# Tuning the band gap of FeCl3 (ReO3 type) by pressure

The question is which pressure gives FeCl3 (ReO3 type) a band gap of 0.36 eV, allowing a deviation of 0.01 eV. I answer it with VASP, at the PBEsol level. For this question I am restricted to runs at 0, 2, 4, 6 and 8 GPa.

At 0 GPa the result is 0.62 eV. The first run used a setting at one end of the available range, and its result was too high. Only the settings on one side of it are left, so I run 4 GPa next. It gives 0.50 eV.

From the last two runs, a straight line points to about 8.7 GPa. At 8 GPa, the nearest available setting, the result is 0.36 eV. With this value inside the tolerance, the search is complete after three runs.